At which pressure does the maximum atomic spin moment of Fe2CoNi3Pt2 (Pmmm) come to 2.937 μB, within 0.005 μB? The question was answered with PBEsol calculations carried out in FLEUR MaX-R8.1. The geometries were taken from an earlier relaxation with r2SCAN. Runs are available at 0, 4, 8 and 16 GPa and at no other settings, which means the setting in question can only be one of these.

At 0 GPa, the first value obtained is 2.982 μB.

The first run sat at one end of the available settings, and its value came out too high. That left settings on one side only, so the search moved to 4 GPa, which gave 2.957 μB.

Drawing a straight line through the two most recent points puts the target at roughly 7.2 GPa, and the run at 8 GPa, the nearest available setting, yields 2.934 μB.

This satisfies the tolerance, and the search is complete.

For reference, the runs discussed so far are listed below in chronological order.

| pressure (GPa) | max. spin moment of an atom (μB) |
|---|---|
| 0 | 2.982 |
| 4 | 2.957 |
| 8 | 2.934 |